Search among 11 crystals that contain indium for one with a formation energy of -1.40 eV/atom, with a tolerance of 0.08 eV/atom. The formation energy of each candidate is calculated in turn, with LDA in Quantum ESPRESSO 7.5.

Known mean nearest-neighbour distances of the candidates, taken from earlier calculations:

```
candidate  structure  mean nearest-neighbour distance (Å)
ScGaInN3        P3m1                                2.185
LiInO2      P6_3/mmc                                1.854
Ga5InN6        P-3m1                                2.116
In4Bi3P         Amm2                                2.873
Sc2AlInN4       Pmm2                                2.149
InNi4Sb        P-6m2                                2.467
V2InO4        spinel                                2.028
InCuPd          P3m1                                2.615
InPt5Si       P4/mmm                                2.523
Al2GaInO6         Cm                                1.865
Y3In5N8         Cmm2                                2.307
```

Previous data on crystals that contain indium link a larger mean nearest-neighbour distance to a higher formation energy in most cases, and that steers which candidate comes next. The search starts with Y3In5N8, whose formation energy comes out at -0.81 eV/atom. Too high. Next is Sc2AlInN4, which has a smaller mean nearest-neighbour distance (2.149 Å), giving -1.45 eV/atom. Found it. This crystal meets the tolerance after two runs.